At what share of O replaced by N does the lattice parameter c of AlGaO3 (Cm) come to 5.7344 Å, within 0.0010 Å? Calculations with PBEsol in VASP 6.6.1 answer this. The available settings are limited to 0, 5.56, 8.33 and 16.67 %.

The first run, at 5.56 %, gives 5.7294 Å. That is too low, and a single run doesn't tell us which way to go, so a second run is made at 16.67 %. It gives 5.7450 Å. From a straight line through the previous two runs, the estimate is about 9.1 %. The next run is at 8.33 %, as near to it as we can get, giving 5.7341 Å. This lies within the tolerance around the target of 5.7344 Å, and the search stops after three runs.